Screening crystals that contain aluminium for a wanted basal-plane phonon-limited resistivity at 300 K

Using the unnamed code with PBEsol, candidates among 11 crystals that contain aluminium are calculated one by one until one has a basal-plane phonon-limited resistivity at 300 K of 10 μΩ cm, within 2 μΩ cm.

Each candidate already has a calculated Drude plasma energy. These are:

| candidate | Drude plasma energy (eV) |
|---|---|
| Al3NiPtIr (P4mm) | 5.3 |
| TiAlWMo (P4mm) | 3.2 |
| TaAlCoRh (P4mm) | 5.3 |
| Hf2Al3Rh (R-3m) | 3.8 |
| NbAlC (R3m) | 3.8 |
| YAl2Si2 (P-3m1) | 4.7 |
| Al3CoNi2 (P-3m1) | 5.6 |
| AlCu5 (P-62m) | 7.9 |
| Ta2Al3Ni (R-3m) | 3.5 |
| Al3CuRu2 (P4/mmm) | 5.2 |
| BaAlSi (P-6m2) | 3.4 |

Earlier results for crystals that contain aluminium show that those with a higher Drude plasma energy mostly have a lower basal-plane phonon-limited resistivity at 300 K. This guides the choice.

Run 1 is AlCu5. Result: 4 μΩ cm. The result is below target. Next comes Al3CoNi2, whose Drude plasma energy is lower at 5.6 eV, and it gives 9 μΩ cm. Close enough to 10 μΩ cm, so this crystal is the answer. Stopped after two runs.